## Matching a required minimum direct gap within crystals of three elements

This section searches 10 crystals of three elements for a minimum direct gap of 1.104 eV, with a tolerance of 0.090 eV. Each candidate is calculated in turn with vdW-DF2 using SIESTA. The crystal structures used in these calculations had previously been relaxed with r2SCAN+rVV10. The table below lists each candidate together with its mean atomic mass, which is known beforehand.

```
candidate        mean atomic mass (u)
GaBN2 (Pmm2)                     27.1
GePS3 (Pc)                       40.0
AlGeTe3 (P-31m)                  96.5
SiPS3 (Pc)                       31.0
InBN2 (Pmm2)                     38.4
AlBN2 (Pmm2)                     16.5
InGeTe3 (P-31m)                 114.0
ZnPbSe2 (P-6m2)                 107.6
SnPS3 (Pc)                       49.2
ScBN2 (Pmm2)                     20.9
```

For crystals of three elements, earlier results indicate that the mean atomic mass and the minimum direct gap mostly move in opposite directions: a higher mean atomic mass tends to accompany a smaller value of minimum direct gap. The choice of candidates follows this.

1. Starting with SiPS3, the minimum direct gap is found to be 1.823 eV.
2. This result is too high, so the next candidate has a higher mean atomic mass: SnPS3, with 49.2 u. It gives 2.189 eV.
3. Contrary to the rule of thumb, SnPS3 lies further from the target than the previous candidate. Other factors besides the mean atomic mass evidently matter, and the search goes on. To bring the value down, the next candidate is AlGeTe3, with a higher mean atomic mass of 96.5 u. Its result is 1.153 eV.

This is the crystal that was looked for, and the search ends.